This search looks among 11 films with (11-20) faces that contain sulfur for one whose electron affinity is 3.853 eV within 0.040 eV, calculating candidates one by one with r2SCAN in VASP 6.6.1. The table below gives the band gap of each candidate, taken from earlier calculations.

```
candidate          crystal structure    film  band gap (eV)
Cd2TeS(11-20)                    R3m   8.7 Å           1.82
MgPbSeS(11-20)                 P-6m2   5.9 Å           0.89
CsLuS2(11-20)                   R-3m   6.0 Å           2.19
InCdSbS(11-20)                   R3m  11.0 Å           1.17
Pb2TeS(11-20)                   R-3m   4.4 Å           1.77
SnPb4Se3S2(11-20)               R-3m   4.2 Å           1.63
Cd5Te4S(11-20)                   R3m   9.0 Å           1.80
MgZn4SeS4(11-20)                 R3m   5.8 Å           2.96
MgHg2Te2S(11-20)                P3m1   8.9 Å           1.41
MgZnSeS(11-20)                   R3m   8.0 Å           3.11
MgZn4S5(11-20)                   R3m   7.8 Å           3.26
```

Earlier results for films with (11-20) faces that contain sulfur show that those with a larger band gap mostly have a smaller electron affinity, and this guided the choice of candidates. Starting with MgHg2Te2S(11-20), the calculated electron affinity is 4.226 eV. Since the result lies above the target, we turn to a crystal with a larger band gap, namely Cd5Te4S(11-20) (1.80 eV), which yields 3.861 eV. After two runs, Cd5Te4S(11-20) gives 3.861 eV, which meets the target of 3.853 eV.